### Searching films that contain strontium for a given surface energy

The task is to pick, from 13 films that contain strontium, a crystal whose surface energy is 1.629 J/m², within 0.040 J/m². The surface energy is computed with PBEsol in Quantum ESPRESSO, one candidate after another. The mean nearest-neighbour distance values below come from earlier calculations, one for each candidate.

| candidate | crystal structure | film | mean nearest-neighbour distance (Å) |
|---|---|---|---|
| Sr2AlPd2(100) | Fdd2 | 7.7 Å | 2.710 |
| SrCdF4(11-20) | R-3m | 4.0 Å | 2.270 |
| Sr3CrN3(0001) | P6_3/m | 10.4 Å | 2.091 |
| SrSi2(001) | P4_332 | 8.1 Å | 2.622 |
| BaSrSi4(100) | I-4m2 | 4.5 Å | 2.600 |
| SrMgO2(001) | Pnma | 10.8 Å | 2.089 |
| SrRu2As2(100) | I4/mmm | 4.2 Å | 2.527 |
| SrB6(311) | Pm-3m | 6.3 Å | 1.830 |
| SrSb2O6(10-11) | P-31m | 10.5 Å | 2.034 |
| SrMg2Bi2(11-20) | P-3m1 | 4.8 Å | 2.968 |
| SrVN2(010) | P2_1/c | 7.3 Å | 1.945 |
| SrCaF4(11-20) | R-3m | 5.9 Å | 2.322 |
| SrSiN2(010) | P2_1/c | 10.9 Å | 1.907 |

Earlier results show that, for films that contain strontium, those with a larger mean nearest-neighbour distance mostly have a lower surface energy. The choice of candidates follows this.

1. For the first calculation I took Sr3CrN3(0001). The result is 0.696 J/m².
2. That is too low, so the next candidate should have a smaller mean nearest-neighbour distance: SrB6(311), with 1.830 Å. It gives 2.581 J/m².
3. Drawing a straight line through the last two points, the target corresponds to a mean nearest-neighbour distance near 1.962 Å. The nearest remaining crystal is SrVN2(010) (1.945 Å), which gives 1.531 J/m².
4. A straight line through the last two results puts the target at a mean nearest-neighbour distance of about 1.934 Å. Of the remaining candidates, SrSiN2(010) is closest, at 1.907 Å, and it gives 1.611 J/m².

That is within tolerance, so this crystal is the answer to the search.